Matching a required density among crystals of two elements

Task: find which of 12 crystals of two elements has a density of 11.8 g/cm³, within 0.2 g/cm³. Density is calculated one candidate at a time with PBE in VASP.

Mean atomic mass is already known for each candidate:

```
candidate,mean atomic mass (u)
As2Se (rutile),76.27
TlB2 (cubic Laves),75.33
CdP3 (P6_3/mmc),51.33
CoC3 (Cu3Au type),23.74
ZrH6 (P4/mmm),13.90
WTe2 (Pmn2_1),146.35
PtSe (WC type),137.03
CsZn3 (I4/mmm),82.26
WSi2 (Cmmm),80.00
CdSe (Pnma),95.69
Y2P (R-3m),69.60
CsRh4 (Im-3m),108.91
```

In earlier results for crystals of two elements, the mean atomic mass and the density mostly rise together. A candidate with a higher mean atomic mass is therefore expected to have a higher density.

1. Candidate one, TlB2, yields 8.8 g/cm³.
2. CdSe follows, chosen for its higher mean atomic mass of 95.69 u. Result: 4.7 g/cm³.
3. The rule of thumb fails for CdSe: its result is further from the target. Factors besides mean atomic mass play a part. PtSe follows, chosen for its higher mean atomic mass of 137.03 u. Result: 11.8 g/cm³.

The target is met within the tolerance, and this crystal ends the search.